## A search of crystals that contain silicon for a chosen effective electron mass

This entry searches 12 crystals that contain silicon for one whose effective electron mass is 0.26 mₑ to within 0.05 mₑ. Candidates are calculated one after another with GLLB-SC, using GPAW 26.7.0. The geometries are taken from an earlier relaxation carried out with PBE.

The following table gives, for each candidate, the minimum direct gap obtained in earlier calculations.

```json
[
  {"candidate": "Si3Ge3N8", "structure": "R3", "minimum direct gap (eV)": 4.600},
  {"candidate": "Si3Ge3SnC", "structure": "Cm", "minimum direct gap (eV)": 0.468},
  {"candidate": "ZrSi5C6", "structure": "P3m1", "minimum direct gap (eV)": 1.562},
  {"candidate": "Sc2Si2O7", "structure": "C2/m", "minimum direct gap (eV)": 7.992},
  {"candidate": "ZnSiN2", "structure": "P3m1", "minimum direct gap (eV)": 1.762},
  {"candidate": "Si2GeC3", "structure": "P6_3mc", "minimum direct gap (eV)": 4.470},
  {"candidate": "Si2GeO6", "structure": "C222", "minimum direct gap (eV)": 7.845},
  {"candidate": "HfSi2O6", "structure": "C222", "minimum direct gap (eV)": 9.316},
  {"candidate": "HfSi5C6", "structure": "P3m1", "minimum direct gap (eV)": 2.257},
  {"candidate": "ZrSi2O6", "structure": "C2", "minimum direct gap (eV)": 9.081},
  {"candidate": "TiSi5C6", "structure": "P3m1", "minimum direct gap (eV)": 2.117},
  {"candidate": "SiGeN2O", "structure": "P2_1", "minimum direct gap (eV)": 5.880}
]
```

Within crystals that contain silicon, previous results suggest that a larger minimum direct gap usually comes with a larger effective electron mass, so the minimum direct gap serves as a guide.

The first candidate is Sc2Si2O7, with a calculated effective electron mass of 2.15 mₑ.

That is too high, so a crystal with a smaller minimum direct gap is chosen next: ZrSi5C6, whose minimum direct gap is 1.562 eV. It gives 0.45 mₑ.

By a linear estimate from the last two results, the target corresponds to a minimum direct gap near 0.843 eV. The closest remaining candidate is Si3Ge3SnC (0.468 eV), which yields 0.25 mₑ.

The result lies within the allowed deviation from the target, and this crystal ends the search.